This section identifies which of 10 crystals that contain tellurium reaches a mean nearest-neighbour distance of 2.4877 Å to within 0.0080 Å. Each candidate is calculated in turn with PET-OMat-S+D3(BJ) in UPET. The candidates and their known mean atomic mass are as follows.

| candidate | mean atomic mass (u) |
|---|---|
| Ba2CaTeO6 (Fm-3m) | 53.83 |
| Mo2TeSeS2 (P3m1) | 77.10 |
| Ga8Te4SeS3 (P3m1) | 77.71 |
| W3MoTe2Se5S (Pm) | 110.80 |
| Zn3CdTe4 (Pmm2) | 102.37 |
| Ga3InTeSe3 (P3m1) | 86.06 |
| MoTeS (P-3m1) | 85.20 |
| Cd4Te2SeS (R3m) | 101.98 |
| BiSb3Te4Se2 (Cm) | 124.26 |
| ZnCu2GeTe4 (I-42m) | 96.94 |

Earlier results for crystals that contain tellurium link a higher mean atomic mass to a larger mean nearest-neighbour distance in most cases, and the candidates are chosen accordingly. We start with ZnCu2GeTe4, which gives 2.5638 Å. Being above the target, the result calls for a lower mean atomic mass. The next candidate, Ga3InTeSe3 at 86.06 u, gives 2.5489 Å. Since the result exceeds the target, the next candidate has a lower mean atomic mass. This is Ga8Te4SeS3 (77.71 u), which gives 2.4877 Å. With a result matching 2.4877 Å, this crystal is the one sought, identified after three runs.